### Which pressure gives Co3Ni4Pd8Pt (R3m) the wanted density

To find the pressure that gives Co3Ni4Pd8Pt (R3m) a density of 11.53 g/cm³ within 0.04 g/cm³, I ran CHGNet 0.3.0 calculations in the chgnet package. Settings other than 0, 4, 8 and 16 GPa cannot be run.

Run one, at 16 GPa: 11.95 g/cm³. The value so far is too high. Since pressure raises the density, the next run was 4 GPa, which gave 11.30 g/cm³.

A linear estimate through the last two runs gives about 8.2 GPa. 8 GPa is the nearest setting there, with 11.54 g/cm³. This meets the target of 11.53 g/cm³ within the tolerance, and the search stops after three runs.